**Screen of crystals with the wurtzite structure by band gap**

For 11 crystals with the wurtzite structure, the question is which one has a band gap of 1.82 eV, give or take 0.09 eV. The band gap of each candidate is calculated in turn with rSCAN in VASP.

The table below lists the mean nearest-neighbour distance of each candidate, taken from earlier calculations.

```
candidate  mean nearest-neighbour distance (Å)
AlAs                                    2.4552
AlP                                     2.3654
AlN                                     1.8843
ZnTe                                    2.6458
PdTe                                    2.5957
InP                                     2.5526
InSb                                    2.8384
AlSb                                    2.6743
ZnSe                                    2.4527
BAs                                     2.0660
ZnO                                     1.9724
```

Guided by earlier results for crystals with the wurtzite structure, the search assumes that a larger mean nearest-neighbour distance mostly means a smaller band gap.

For InSb, the first candidate, the result is 0.00 eV.

That is too low, so a crystal with a smaller mean nearest-neighbour distance comes next: ZnSe, with 2.4527 Å. It gives 1.89 eV.

That makes it the crystal sought, and the search stops after two runs.